This search determines the biaxial strain in the (0001) plane that brings the minimum direct gap of InSe (P6_3/mmc) to 0.50 eV, within 0.05 eV. Calculations use LDA (VWN) and are performed in FLEUR MaX-R8.1. The crystal structures were relaxed beforehand with PBE+D3(BJ). Runs are available only at the following settings: -4.5, -3, -1.5 and 0 %.

First run: setting -1.5 %, result 0.41 eV. Result too low. To establish the direction, the next run is at -4.5 %: 0.92 eV. The target is bracketed by -4.5 % and -1.5 %. Run at -3 %, in between: 0.67 eV. Result of the search: no suitable setting. The target value 0.50 eV lies between the results for the neighbouring settings -3 % and -1.5 %. Of these, -1.5 % is closer, at 0.41 eV. Interpolating linearly between them places the target near -2.0 %.